Among 10 crystals that contain hafnium, one with a maximum zone-centre phonon frequency without LO shift of 334.42 cm⁻¹, within 10.00 cm⁻¹, was sought. Each candidate was calculated in turn with PET-MAD-S 1.6 in UPET 0.3.1.

Values of the bulk modulus were available from earlier calculations for all candidates. They are collected in the table below.

| candidate | structure | bulk modulus (GPa) |
|---|---|---|
| HfTa3C4 | P4/mmm | 245 |
| KHfPBr2 | P-6m2 | 42 |
| Hf4TiN5 | I4/mmm | 230 |
| Zr5Hf3Si8 | Pm | 132 |
| HfVCN | R3m | 253 |
| HfMoCN | R3m | 267 |
| HfW2MoN4 | P3m1 | 314 |
| Hf5CN4 | R-3m | 224 |
| Hf2AsP | P6_3/mmc | 139 |
| Hf3CdN4 | Pm-3m | 237 |

The choice of the next candidate was guided by earlier results for crystals that contain hafnium: in these, a higher bulk modulus was mostly found together with a higher maximum zone-centre phonon frequency without LO shift.

The first candidate was HfW2MoN4, with a maximum zone-centre phonon frequency without LO shift of 585.36 cm⁻¹.

The result was above the target, and the next candidate was chosen with a lower bulk modulus. This was Hf2AsP (139 GPa), which gave 388.83 cm⁻¹.

The value exceeded the target, so the search moved to a lower bulk modulus, taking Zr5Hf3Si8 (132 GPa). It gave 405.32 cm⁻¹.

The result for Zr5Hf3Si8 moved away from the target, against the rule of thumb, so the bulk modulus was not all that mattered. The search continued. Being too high, this pointed to a crystal with a lower bulk modulus. The choice was KHfPBr2, with 42 GPa, and it gave 340.86 cm⁻¹.

This was the crystal that had been looked for, and the search ended after four runs.